The aim is to find the biaxial strain in the (0001) plane at which the Fermi velocity of IrSe2 (CdI2 type) reaches 4.23 ×10⁵ m/s, to within 0.02 ×10⁵ m/s. Calculations with rev-vdW-DF2 in CP2K are used for this. Calculations are restricted to -1.2, 0, +1.2 and +2.4 %, with no values in between.

Starting at 0 % gives 4.09 ×10⁵ m/s. This is too low, and one run does not show which way to move, so a second run is made at +2.4 %. It gives 3.81 ×10⁵ m/s.

From the last two runs, a linear estimate places the target at roughly -1.2 %. The run at -1.2 %, the nearest setting, yields 4.22 ×10⁵ m/s. The search ends at -1.2 %: 4.22 ×10⁵ m/s, within tolerance, after three runs.